We search for the biaxial strain in its plane at which the band gap of ZrPtSe3S (single layer) reaches 0.51 eV within 0.01 eV, using PBEsol calculations in VASP 6.6.1. The available settings are limited to -1.5, -0.75, 0, +0.75 and +1.5 %.

At 0 %, the first calculation yields 0.59 eV. The value exceeds the target. To find the direction, we run a second calculation at +1.5 %, which gives 0.69 eV. A straight line through the last two runs reaches the target at about -1.20 %. The nearest available setting is -1.5 %, which gives 0.47 eV. A linear estimate from the last two runs places the target near -0.95 %. We run the closest available setting, -0.75 %, and obtain 0.53 eV. The target of 0.51 eV falls between the results of the adjacent settings -1.5 % and -0.75 %. Both miss the tolerance, so the search finds no suitable setting. The best of the two is -0.75 %, which gives 0.53 eV, and a straight line between the results meets the target at about -1.00 %.